The goal is a Young's modulus of 124.2 GPa, within 2.0 GPa. The candidates are 8 crystals of space group P4/mmm. We compute them one by one using PBE+D3 in CP2K 2026.2. From earlier calculations, we already know the volume per atom of each candidate. Here they are.

| candidate | volume per atom (Å³) |
|---|---|
| CaLi4Se2I2 | 26.0 |
| Rb2IBr | 41.4 |
| Mg3ZnSe2S2 | 19.0 |
| SrLi4Se2I2 | 27.5 |
| K4HI3 | 40.7 |
| Cs2IBr | 47.3 |
| BaLi4Se2I2 | 29.5 |
| NaLaPI | 29.4 |

Here is a rule of thumb for crystals of space group P4/mmm. When the volume per atom is larger, the Young's modulus is mostly lower. Earlier results support this, and we use it to choose.

1. We calculate CaLi4Se2I2 first and get 31.0 GPa.
2. The result is too low, so the next volume per atom should be smaller. Mg3ZnSe2S2 has 19.0 Å³. It gives 124.7 GPa.

This meets 124.2 GPa within the tolerance. So the search has found its crystal.